The target is a volume per atom of 9.1 Å³, within 0.7 Å³. The candidates are 10 crystals of two elements. One candidate at a time is calculated with r2SCAN+D3(BJ) in VASP 6.6.1. For each candidate, the mean atomic mass is known in advance:

```
candidate           mean atomic mass (u)
MgO (WC type)                         20
Si16C (P1)                            27
TaN (zinc blende)                     97
NdN (rock salt)                       79
BiSb (R3m)                           165
TiO (NiAs type)                       32
SnSe2 (CdI2 type)                     92
CdS (wurtzite)                        72
BeTe (zinc blende)                    68
InPd (rock salt)                     111
```

Earlier results for crystals of two elements show a trend. Those with a higher mean atomic mass mostly have a larger volume per atom. This guides the choice of candidate. Candidate one is TaN. The calculated value is 13.2 Å³. The target is lower. Hence CdS is tried, whose mean atomic mass is lower at 72 u. Its value is 25.1 Å³. The step to CdS went the wrong way. The rule of thumb does not always hold. The mean atomic mass is one factor among others. To bring the value down, MgO is calculated (mean atomic mass 20 u, lower): 9.4 Å³. This is the crystal sought. The search stops after three runs.